We looked for a crystal with a maximum zone-centre phonon frequency without LO shift of 406 cm⁻¹, give or take 10 cm⁻¹, among 12 crystals that contain lithium. Candidates were calculated one by one with PET-MAD-S 1.6 in UPET. Earlier calculations give the volume per atom of each candidate, listed below.

```
candidate       structure  volume per atom (Å³)
Li2AlTl           Heusler                 17.68
LiCuBrF               R3m                 17.66
LiInO2           I4_1/amd                 10.90
BaLiP               P-6m2                 25.40
Cs3RbLi2In2F12        R3m                 16.55
NaLi2F3              P2/m                  9.59
Li4InGe             P-6m2                 17.04
LiLaSi3              I4mm                 18.29
Na8Li3InPb4         P-6m2                 28.60
Li2AuBi             F-43m                 19.08
Li4AgBr5             R-3m                 21.28
LiIn2Ag             F-43m                 20.12
```

The choice is guided by earlier results for crystals that contain lithium, where the maximum zone-centre phonon frequency without LO shift is mostly lower when the volume per atom is larger.

1. The search begins with Na8Li3InPb4, at 257 cm⁻¹.
2. Too low. We move to a smaller volume per atom and try Li4AgBr5 (21.28 Å³), which gives 350 cm⁻¹.
3. A straight line through the last two results puts the target at a volume per atom of about 16.87 Å³. Of the crystals left, Li4InGe comes nearest (17.04 Å³) and gives 391 cm⁻¹.
4. From the last two results, a straight line suggests a volume per atom of roughly 15.49 Å³. We try Cs3RbLi2In2F12 (16.55 Å³), the nearest remaining, and get 507 cm⁻¹.

After four runs, the search ends without a match. Going by the results so far and the rule behind the search, the crystal we want should have a volume per atom between 16.55 Å³ and 17.04 Å³, but none of the untried candidates falls in that range. The nearest result was Li4InGe's, at 391 cm⁻¹.